## A crystal with a set entropy at 298 K, sought among crystals of space group P-43m that contain tellurium

The task is to find, among 10 crystals of space group P-43m that contain tellurium, a crystal whose entropy at 298 K is 39.94 J/(K·mol of atoms), with a tolerance of 0.50 J/(K·mol of atoms). Each candidate is calculated in turn using PET-OMAD-S in UPET.

Each candidate's volume per atom, known from earlier work of this kind, is given in the table that follows.

| candidate | volume per atom (Å³) |
|---|---|
| Zn4TeS3 | 21.257 |
| Zn4TeO3 | 14.926 |
| Cd4Te3S | 31.665 |
| Zn4Te3S | 25.636 |
| Be4Te3S | 19.968 |
| Zn4Te3Se | 26.557 |
| Cd4TeS3 | 26.904 |
| TaCu3Te4 | 25.244 |
| Mg3ZnTe4 | 31.951 |
| Zn4TeSe3 | 23.744 |

Within crystals of space group P-43m that contain tellurium, earlier calculations suggest that a larger volume per atom usually comes with a higher entropy at 298 K. That tendency guides which candidate is tried next. We start with Be4Te3S. Its entropy at 298 K is 24.21 J/(K·mol of atoms). Since the value falls short of the target, the next candidate should have a larger volume per atom. This is Mg3ZnTe4, at 31.951 Å³, which yields 39.77 J/(K·mol of atoms). This crystal is therefore the one we were looking for, and no further candidates need checking.